Searching among crystals of four elements for a crystal with a chosen elastic constant C44

This search looks among 9 crystals of four elements for an elastic constant C44 of 35 GPa within 2 GPa. Each candidate is calculated in turn with r2SCAN in VASP.

Each candidate's formation energy, taken from earlier calculations, appears in the following table.

\begin{tabular}{lr}
\hline
candidate & formation energy (eV/atom) \\
\hline
Ga2BAsP2 (I-4m2) & -0.244 \\
Al4SbAs2P (P-42m) & -0.521 \\
GaIn2SbP2 (P3m1) & -0.326 \\
Ga4SbAs2P (P-42m) & -0.373 \\
Ca6SiGeN2 (Fm-3m) & -0.813 \\
KMgBiH6 (P3m1) & 0.092 \\
ThLaRu6B4 (P6/mmm) & -0.502 \\
GaHgSbSe (R3m) & -0.288 \\
In2BAsP2 (P3m1) & 0.039 \\
\hline
\end{tabular}

Guiding the choice is a rule from earlier results for crystals of four elements: as formation energy rises, elastic constant C44 mostly falls.

1. For the first candidate, ThLaRu6B4, the elastic constant C44 comes out at 91 GPa.
2. Since the result is above the target, KMgBiH6 is chosen next for its higher formation energy of 0.092 eV/atom. Its result is 7 GPa.
3. Since the result is too low, Ga2BAsP2 is chosen next for its lower formation energy of −0.244 eV/atom, and it gives 78 GPa.
4. Next, In2BAsP2 is chosen, since its formation energy of 0.039 eV/atom lies nearest to the −0.041 eV/atom given by a straight line through the last two results. It gives 31 GPa.

With four runs completed, the search comes to an end without finding the wanted crystal. Both the results and the rule behind the search point to a formation energy between −0.244 eV/atom and 0.039 eV/atom. Among the candidates not yet computed, none has a value in that interval. The best result remains In2BAsP2's, with 31 GPa.